# Tuning the uniaxial stress of HfSiC2 (R3m) by strain along [0001] under uniaxial stress

At which strain along [0001] under uniaxial stress the uniaxial stress of HfSiC2 (R3m) reaches −6.4 GPa, within 0.7 GPa, is determined below by a series of r2SCAN calculations in VASP. The available runs are restricted to the settings -2, -1, +1 and +2 %.

At +1 %, the first run yields 3.4 GPa. It is known that more stretching needs more tensile stress. With the present value too high, the appropriate next setting is −2 %, and it gives −6.8 GPa. This meets the target within the tolerance, and the search is concluded. From interpolation between the runs, exactly −6.4 GPa corresponds to a setting of about −1.88 %.